Goal: among 12 crystals of space group Pm, find one with a band gap of 1.384 eV within 0.080 eV. Each candidate is calculated in turn with LDA using GPAW. All crystal structures had been relaxed with PBEsol before these calculations.

For guidance, the known mean atomic mass of each candidate appears in the following table.

| candidate | mean atomic mass (u) |
|---|---|
| MgZn2CdTe4 | 97.23 |
| SiGe3Sn2N8 | 42.53 |
| GaAlN2 | 31.18 |
| YAl2Ga4InN8 | 40.54 |
| TiNi2PtSi4 | 59.08 |
| CoPd3SiGe3 | 78.02 |
| In4SbAs2P | 95.23 |
| BaSrTi2O6 | 41.67 |
| Si2Ge3SnN8 | 36.06 |
| Pt3IrSi4 | 111.22 |
| Ni4PdPt3Si8 | 71.94 |
| Zn8Cd2TeSeS8 | 60.55 |

Earlier results for crystals of space group Pm show that those with a higher mean atomic mass mostly have a smaller band gap. This guides the choice.

The first candidate is YAl2Ga4InN8, and its band gap comes out as 1.534 eV.

That is too high, so a crystal with a higher mean atomic mass is next: BaSrTi2O6, whose mean atomic mass is 41.67 u. It gives 1.951 eV.

Contrary to the rule of thumb, BaSrTi2O6 takes the result away from the target, showing that mean atomic mass is not the whole story. Searching continues. With the value too high, TiNi2PtSi4 is tried next for its higher mean atomic mass of 59.08 u. Result: 0.000 eV.

Drawing a straight line through the last two points suggests a mean atomic mass of roughly 46.73 u, so SiGe3Sn2N8 (42.53 u) is next. It gives 1.419 eV.

With a result matching 1.384 eV, this crystal is the one looked for. It took four runs.